## Biaxial strain in the (10-10) plane required for a target band gap in HgSe (P3_121)

The biaxial strain in the (10-10) plane that brings the band gap of HgSe (P3_121) to 1.158 eV ± 0.020 eV is sought, using HSE06@PBE in GPAW. Crystal structures were relaxed beforehand with PBEsol. Calculations can be set up at 0, +1.5, +3 and +4.5 % and at no other settings.

At 0 %, the result is 1.024 eV. The opening run at the end of the available range fell short of the target. With one side excluded, +3 % is tried next. It gives 1.128 eV. The last two runs, joined by a straight line, meet the target at roughly +3.9 %. The next run is at +4.5 %: 1.203 eV. Look at +3 % and +4.5 %. No other setting lies between them. The target of 1.158 eV falls between their results. But both results miss the tolerance. So the search ends with +3 % as the closest, at 1.128 eV. Drawing a straight line between the two results gives about +3.6 %.